This section determines the biaxial strain in the (0001) plane for which the in-plane stress of TaNb3Co8 (R3m) is 2.992 GPa within 0.800 GPa. All runs use CHGNet 0.3.0 in the chgnet package. Runs are available at -3, -1.5, +1.5 and +3 % and at no intermediate or further settings.

A first run at −1.5 % results in −3.651 GPa. Because more stretching needs more tensile stress, a value that is too low indicates which side to search. The next setting was +3 %, and the result was 6.266 GPa. A linear estimate from the last two results gives about +1.5 %. The closest setting that can be used is +1.5 %, and it gives 3.264 GPa. This meets the target within the tolerance. The search stops here, with three runs made in total.